## Finding the biaxial strain in the (11-20) plane that gives ScAl5N6 (R3) its wanted mean nearest-neighbour distance

At which biaxial strain in the (11-20) plane does the mean nearest-neighbour distance of ScAl5N6 (R3) reach 1.894 Å, within 0.001 Å? Calculations with LDA in VASP answer this. The available runs use 0, +1, +2 and +3 %, and nothing lies in between.

A first run at +3 % returns 1.908 Å. The current result is too high. Since stretching a crystal usually moves its atoms apart, the next run moves to +1 %, which gives 1.899 Å. From a straight line through the last two points, the target lies at about -0.1 %. The nearest setting, 0 %, gives 1.894 Å. This lies within the tolerance, so the search stops after three runs.